# Screening crystals of space group I-42d by band gap

Among 11 crystals of space group I-42d, one with a band gap of 1.259 eV to within 0.070 eV is sought. Each candidate in turn is calculated with PBEsol in SIESTA. The search can draw on the mean atomic mass of each candidate, already known and given in the table below.

| candidate | mean atomic mass (u) |
|---|---|
| Mg2SeS | 40 |
| AlAgTe2 | 98 |
| Hg2SeS | 128 |
| CdGeP2 | 62 |
| AlAuTe2 | 120 |
| Cd2SeS | 84 |
| GaCuS2 | 49 |
| Ga2SiSe | 62 |
| ScInN2 | 47 |
| AlAuSe2 | 95 |
| La2PbS4 | 88 |

Earlier results for crystals of space group I-42d show that those with a higher mean atomic mass mostly have a smaller band gap. This relation guides the choice among the candidates.

The first candidate is Hg2SeS, whose band gap comes out as 0.000 eV.

Since the value is too low, La2PbS4 is chosen next for its lower mean atomic mass of 88 u. It yields 2.072 eV.

A linear estimate from the last two results places the target near a mean atomic mass of 104 u. The closest remaining candidate is AlAgTe2, at 98 u, which yields 1.284 eV.

With this result the search is complete after three runs, and this crystal is the one sought.